Tuning the density of GaAs (Pa-3) by pressure

Aim: the pressure that brings the density of GaAs (Pa-3) to 6.005 g/cm³, within 0.010 g/cm³. Method: PBEsol in GPAW. The set of settings I can compute is fixed to 0, 1, 2 and 4 GPa, and no other setting can be checked.

Run 1 is at 0 GPa. It gives 5.702 g/cm³. The last run left the value too low. Given that pressure raises the density, the next setting should be 2 GPa. With it I get 5.859 g/cm³. The linear estimate from the last two runs is about 3.9 GPa. The closest setting is 4 GPa. It gives 6.002 g/cm³. This is close enough to 6.005 g/cm³, so no further run is needed.